# Adjusting biaxial strain in the (001) plane to set the volume per atom of LiMg2Pt (Heusler)

The aim is to find the biaxial strain in the (001) plane at which the volume per atom of LiMg2Pt (Heusler) equals 16.246 Å³ to within 0.010 Å³. Calculations were performed with PBEsol in GPAW. The computed settings are restricted to -1, -0.5, 0, +0.5 and +1 %.

Starting at 0 %, the calculation gives 16.191 Å³.

It is known that stretching a crystal usually gives it more volume. As the value so far is too low, the next run used +1 % and yielded 16.301 Å³.

A straight line through the last two runs reaches the target at about +0.50 %. The nearest available setting is +0.5 %, which gives 16.243 Å³.

The result agrees with the target of 16.246 Å³ within the tolerance, so no further runs were made.